Which thickness of a film with (110) faces gives AlCoAg (I4mm) a density of states near the Fermi level of 0.644 states/eV per atom, within 0.005 states/eV per atom? Runs with r2SCAN in the unnamed code settle the question. Calculations are available only at the following settings: 6.1, 8.2, 10.2 and 12.2 Å.

The run at 12.2 Å comes first and gives 0.506 states/eV per atom. Because the first setting lay at the limit of the range and the value came out too low, only one side is left to search. The run at 10.2 Å gives 0.586 states/eV per atom. The last step fell short of the target, so the search continues to 6.1 Å, which gives 0.660 states/eV per atom. The runs at 6.1 Å and 10.2 Å lie on either side of the target. At 8.2 Å, in between, the value is 0.647 states/eV per atom. The value falls inside the tolerance around the target, 0.644 states/eV per atom, and the search ends.